Suppose we need the density of FeNiPdPt (Pmm2) to be 12.69 g/cm³, within 0.02 g/cm³. We find the biaxial strain in the (100) plane that achieves this by calculating with MACE-MPA-0 in MACE 0.3.16 at one setting after another. The available settings are -3.6, -2.4, -1.2 and 0 %. Any answer therefore has to be one of these values.

To start, we try 0 %, which gives 12.56 g/cm³.

The result so far is too low. Since stretching a crystal usually lowers its density, the next setting should lie on the side that corrects this, so we ran -1.2 %, which gave 12.69 g/cm³.

The value is within the tolerance, which completes the search after two runs.